We look for the pressure that brings the density of TiTa2Nb2Ru5 (P4/mmm) to 12.093 g/cm³ within 0.020 g/cm³, calculating with r2SCAN in VASP. We can perform runs at 0, 2.5, 5 and 7.5 GPa, but at no other settings.

Starting at 0 GPa, the result is 11.745 g/cm³. The present result is too low, and pressure raises the density. This points to 5 GPa as the next setting. There the value comes out at 11.981 g/cm³.

Assuming a straight-line dependence through the last two runs, the target would be met at about 7.4 GPa. At 7.5 GPa, the nearest available setting, the result is 12.092 g/cm³. With this the target of 12.093 g/cm³ is met within the tolerance, and the search is complete.